The aim is to find, among 10 crystals that contain mercury, a crystal with a band gap of 0.496 eV, accepted within 0.030 eV. Each candidate is calculated separately with PBE, using VASP 6.6.1. Earlier calculations provide the formation energy for every candidate, as shown in the following table.

\begin{tabular}{lrr}
\hline
candidate & structure & formation energy (eV/atom) \\
\hline
Mn4HgO8 & C2/m & -1.53 \\
Mg7HgSe2S6 & Cm & -1.22 \\
Ta6HgSn & Pm-3 & 0.13 \\
Hg2SeS & P3m1 & -0.15 \\
MgHgS2 & P3m1 & -0.76 \\
Hg4Te2SeS & Pm & -0.14 \\
Cd7HgSe2S6 & Cm & -0.56 \\
Be2Hg2SeS3 & P3m1 & -0.39 \\
Ca3Hg3As2P & P-6 & -0.59 \\
HgPbO3 & R32 & -0.57 \\
\hline
\end{tabular}

The choice of candidates is guided by earlier results for crystals that contain mercury: there, a higher formation energy mostly comes with a smaller band gap. Starting with Ta6HgSn, the calculated band gap is 0.000 eV. Since the value is too low, a candidate with a lower formation energy is chosen next. This is Be2Hg2SeS3, whose formation energy is -0.39 eV/atom, and its result is 0.455 eV. By a straight line through the two latest results, the target lies near a formation energy of -0.44 eV/atom. So next is Cd7HgSe2S6, at -0.56 eV/atom: 0.617 eV. With the results at hand and the rule that steered the search, a suitable crystal would have a formation energy somewhere between -0.56 eV/atom and -0.39 eV/atom. Among the candidates not yet tried, none lies in that range, and the search is closed after three runs. For reference, the closest value found was 0.455 eV, obtained for Be2Hg2SeS3.